Search over biaxial strain in the (100) plane for a set mean nearest-neighbour distance of Sr2TiSnO6 (I4/m)

The question is which biaxial strain in the (100) plane brings the mean nearest-neighbour distance of Sr2TiSnO6 (I4/m) to 2.0599 Å, within 0.0030 Å. Calculations with optB88-vdW in CP2K 2026.2 answer it. The set of possible settings is limited to -4.5, -3, -1.5 and 0 %.

First setting: 0 %. Result: 2.1150 Å. So far the result is too high. Since stretching a crystal usually moves its atoms apart, the next setting is −1.5 %. It gave 2.0974 Å. A straight line through the last two results points to roughly −4.7 %. The next run uses −4.5 %, the nearest setting. It yields 2.0617 Å. This is close enough to 2.0599 Å. The search is complete.

For reference, each run from the steps above is listed here in sequence.

| strain (%) | mean nearest-neighbour distance (Å) |
|---|---|
| 0 | 2.1150 |
| −1.5 | 2.0974 |
| −4.5 | 2.0617 |